The goal is the strain along [100] under uniaxial stress at which Zn2Hg2TeSe3 (Pm) has a density of 7.079 g/cm³, to within 0.007 g/cm³. Runs use Stillinger-Weber in LAMMPS 22 Jul 2025. The calculations can be run at -2.4, -1.2, 0, +1.2 and +2.4 % and at no other settings.

A first run at 0 % yields 7.007 g/cm³. Stretching a crystal usually lowers its density. With the value so far too low, the search continues at -1.2 %, which yields 7.040 g/cm³.

A straight line through the two latest runs hits the target near -2.6 %, so the next run is at -2.4 %. It gives 7.079 g/cm³. That is close enough to the target of 7.079 g/cm³, and no further runs are needed.